# Finding the share of Ta replaced by Nb that gives Ta2O5 (Pmmn) the wanted mean nearest-neighbour distance

At which share of Ta replaced by Nb does the mean nearest-neighbour distance of Ta2O5 (Pmmn) come to 1.892 Å, within 0.002 Å? We answer this with MACE-MPA-0 calculations in MACE. We can only run the calculation at 25, 50, 75 and 100 %.

We start at 100 %, which gives 1.886 Å. A first run at the outermost setting gave a value that was too low. The only way to go from there is toward the other end, so we tried 50 % next and got 1.901 Å. A straight line through the last two runs reaches the target at about 80 %. The nearest available setting is 75 %, which gives 1.891 Å. This meets the target of 1.892 Å within the tolerance, so no further runs are needed.

To keep things easy to follow, all runs are collected below in the order they were done.

| share replaced (%) | mean nearest-neighbour distance (Å) |
|---|---|
| 100 | 1.886 |
| 50 | 1.901 |
| 75 | 1.891 |